**TiNb2Re (P2/m): finding the biaxial strain in the (001) plane that gives the wanted volume per atom**

Using PET-OMAD-S in UPET, I searched for the biaxial strain in the (001) plane at which TiNb2Re (P2/m) has a volume per atom of 16.60 Å³, to within 0.03 Å³. The available runs cover -2.4, -1.2, 0, +1.2 and +2.4 % and nothing in between.

My first calculation is at 0 %. It gives 16.20 Å³.

At this point the value was too low, and it is known that stretching a crystal usually gives it more volume. Following that, I tried +2.4 %, which gave 16.59 Å³. With 16.59 Å³ at +2.4 %, the target is met after two runs.